Calculations with r2SCAN in VASP locate the pressure that brings the volume per atom of CsF (rock salt) to 24.4 Å³, within 0.2 Å³. Results are available solely for 0, 2, 4 and 6 GPa.

The search starts at 0 GPa, with 27.2 Å³. With the current value too high, the search moves to 2 GPa, because pressure lowers the volume per atom. This setting gives 25.5 Å³.

By a straight line through the two latest runs, the target lies at about 3.3 GPa, so 4 GPa is next, giving 24.3 Å³. This is within the tolerance of the target, and the search ends.

All runs are summarized below in the order in which they were carried out.

```
pressure (GPa),volume per atom (Å³)
0,27.2
2,25.5
4,24.3
```